Using rSCAN in VASP, I went through 8 crystals that contain aluminium one at a time to find one with an effective hole mass of 0.178 mₑ, allowing 0.006 mₑ. Values of minimum direct gap for all candidates were available from earlier calculations, as follows:

\begin{tabular}{lrr}
\hline
candidate & structure & minimum direct gap (eV) \\
\hline
Al3InSb4 & R3m & 1.2 \\
TaAlSn2O6 & P4/mmm & 1.5 \\
Al3InP4 & R3m & 2.5 \\
Al4SbAs3 & P-43m & 1.1 \\
BaZrAl2O6 & P4/mmm & 2.5 \\
Al3InAs4 & R3m & 1.5 \\
Al3SbAs2 & P3m1 & 1.1 \\
Al2GaInP4 & R3m & 1.7 \\
\hline
\end{tabular}

In earlier results for crystals that contain aluminium, the effective hole mass was mostly larger when the minimum direct gap was larger, which I used to pick the next candidate. I started with Al3InP4, which gave 0.366 mₑ. That was too high, so I took a crystal with a smaller minimum direct gap next: Al2GaInP4, with a minimum direct gap of 1.7 eV. It gave 0.323 mₑ. Too high, so I moved to a smaller minimum direct gap and tried TaAlSn2O6, whose minimum direct gap is 1.5 eV. The result was 0.382 mₑ. The step to TaAlSn2O6 led away from the target, against expectation, so the minimum direct gap did not tell the whole story. The search continued. Since the value was too high, I went for Al3InSb4, with a smaller minimum direct gap of 1.2 eV. It came out at 0.176 mₑ. The answer was Al3InSb4, at 0.176 mₑ against a target of 0.178 mₑ, found after four runs.